The aim is to find the pressure at which GeSnTeSe (Pm) has a band gap of 0.51 eV, within 0.01 eV. The runs use TASK in GPAW 26.7.0. Structure relaxation was done earlier, with rev-vdW-DF2. Runs can be made at 0, 0.5, 1 and 1.5 GPa only.

A first calculation at 0 GPa yields 0.70 eV. A result that is too high at an extreme setting leaves settings on one side only. The search therefore continued with 0.5 GPa. This run gave 0.60 eV.

The last two runs define a straight line. It meets the target at about 0.95 GPa. The next run is at 1 GPa, the nearest setting. The result is 0.51 eV. This is within the tolerance, and the search ended.

A full list of the runs follows. The table keeps the order in which they were made.

```
pressure (GPa)	band gap (eV)
0	0.70
0.5	0.60
1	0.51
```